Search across 9 crystals of space group R-3m. Target band gap: 0.8 eV ± 0.1 eV. Each candidate is run with r2SCAN in GPAW 26.7.0.

For each candidate, formation energy is already known from earlier calculations:

```
candidate  formation energy (eV/atom)
RbICl2                          −1.31
HfSn3S8                         −0.80
Ga13Ge2                          0.06
TiZnH6                           0.29
Lu2Zn17                         −0.23
NaBiTe2                         −0.64
Ba2ZnB2O6                       −2.70
ZrNbO4                          −3.11
Y2C                             −0.48
```

Earlier results for crystals of space group R-3m show that a higher formation energy mostly comes with a smaller band gap. This guides the choice of candidate.

NaBiTe2 is run first and gives 1.4 eV. The result is above target, so Lu2Zn17, with a higher formation energy of −0.23 eV/atom, is next. It gives 0.0 eV. From a linear estimate, the target lies at a formation energy of about −0.46 eV/atom. Y2C has −0.48 eV/atom and yields 0.0 eV. After three runs, the search stops here. The trend in the results and the search rule place the wanted formation energy between −0.64 eV/atom and −0.48 eV/atom, and no untried crystal has a value there. The nearest was NaBiTe2's, at 1.4 eV.